There are 11 crystals that contain titanium to choose from. We look for one with a density of states near the Fermi level of 0.18 states/eV per atom, within 0.02 states/eV per atom. The density of states near the Fermi level is calculated with PBEsol in VASP, one candidate at a time.

The mean nearest-neighbour distance of each candidate was calculated earlier. The next table gives these values.

```
candidate    structure  mean nearest-neighbour distance (Å)
Ti2P             P-62m                               2.4997
YTi2S4I         P4/mmm                               2.4457
Ti2TaSi6          C222                               2.5522
TiTaCo3Ru3        P4mm                               2.5620
TiAlCoAg          P4mm                               2.5460
Hf2Ti2Si3Ge         Pm                               2.5214
TiCu2Ag          F-43m                               2.6230
ScTiAl2O6        P-3m1                               1.9053
TiNbSi2           Pmm2                               2.5870
TiNi3Ru3Mo        P4mm                               2.5533
TiTaVC3           P3m1                               2.1331
```

Among crystals that contain titanium, a larger mean nearest-neighbour distance mostly goes with a higher density of states near the Fermi level. This is known from earlier results. It guides the choice of candidates.

First comes TiNi3Ru3Mo. The calculated density of states near the Fermi level is 0.78 states/eV per atom. We are above the target. Next is TiTaVC3, with a smaller mean nearest-neighbour distance of 2.1331 Å. Its result is 0.33 states/eV per atom. This is too high. So we pick a crystal with a smaller mean nearest-neighbour distance: ScTiAl2O6, with 1.9053 Å. It gives 0.18 states/eV per atom. This crystal meets the tolerance. The search ends after three runs.